Which thickness of a film with (001) faces gives MgO (rock salt) a minimum direct gap of 3.88 eV? A deviation of up to 0.01 eV is accepted. The minimum direct gap is calculated with WC in FLEUR MaX-R8.1. The geometries come from an earlier relaxation with r2SCAN. The available settings are 6.3, 8.4, 10.5 and 12.6 Å. No others can be computed.

The first setting tried is 6.3 Å. It yields 3.69 eV. The result is too low, and the first run sat at the edge of the range. So only one direction is left. Running 10.5 Å gives 3.84 eV. The direction was right, the step too small. Next is 12.6 Å, which gives 3.87 eV. That is within the tolerance, so no further run is needed. Total: three runs.